Which of 10 crystals that contain magnesium has a minimum direct gap of 4.0 eV, within 0.1 eV? The minimum direct gap is calculated with r2SCAN+rVV10 in VASP 6.6.1, one candidate at a time. These calculations start from structures already relaxed with PBE.

The table lists the mean atomic mass of each candidate, which is already known:

```
candidate       structure  mean atomic mass (u)
MgCd3S4              Amm2                    61
Mg2GeSnO6              R3                    34
Mg2Zn2CdO5            R3m                    37
Mg7CdO8              P2/m                    26
Mg3ZnO4              Pmmm                    25
Mg2InTlH6          P4/mmm                    37
Mg3CdTe3S            Pmm2                    75
MgCd2SnS4            Pmm2                    62
Ba3CaMg2B3O9F3         R3                    35
Mg3ZnO4            P4/mmm                    25
```

Earlier results for crystals that contain magnesium show that a higher mean atomic mass mostly goes with a smaller minimum direct gap. This guides the choice among these candidates.

First comes Mg2Zn2CdO5. The calculated minimum direct gap is 1.0 eV. Since the result is too low, the next choice is Mg3ZnO4 (Pmmm), with a lower mean atomic mass of 25 u. The calculation gives 4.0 eV. This crystal meets the target. No further candidates are needed.